The strain along [100] under uniaxial stress is sought at which Co5Ir (C2/m) has a density of 12.04 g/cm³ within 0.01 g/cm³. Each run is a PBEsol calculation in VASP. The choice of setting is restricted to 0, +0.5, +1 and +1.5 %.

A first run at 0 % yields 12.14 g/cm³.

Because stretching a crystal usually lowers its density, a value that is too high calls for a move to +1 %. That setting gives 12.07 g/cm³.

A straight line through the last two runs reaches the target at about +1.43 %. The nearest available setting, +1.5 %, gives 12.04 g/cm³.

The result is within the tolerance, so the search stops here, after three runs.